We search 14 crystals of space group P-6m2 for a formation energy of −1.7185 eV/atom, within 0.0900 eV/atom, running HSE06 in VASP for one candidate at a time.

The mean atomic mass of each candidate is already known and listed below:

```
candidate	mean atomic mass (u)
Na3LiC2O6	16
AlGaAg2O4	47
Mg5ZnO6	24
Ga2CuAgO4	47
Mg5CdO6	27
CsZnAs	91
CuAgBi2O4	82
Al2SbAs	63
HgPb5Se2S4	127
CsZnSb	107
Y2CuAgO4	52
CsZnP	76
Al2CuAgO4	36
Sc2CuAgO4	41
```

Earlier results for crystals of space group P-6m2 show that those with a higher mean atomic mass mostly have a higher formation energy. We use this to guide the choice. First up is CsZnSb, which gives −0.4708 eV/atom. That result is too high, so a crystal with a lower mean atomic mass comes next: Al2SbAs, whose mean atomic mass is 63 u. It gives −0.1350 eV/atom. This step, to Al2SbAs, went against the expected trend and away from the target. So the mean atomic mass is only part of the picture, and the search continues. Since the value is too high, Na3LiC2O6 is tried next for its lower mean atomic mass of 16 u. It gives −1.7640 eV/atom. That matches the target within the tolerance. This crystal is the one we were looking for.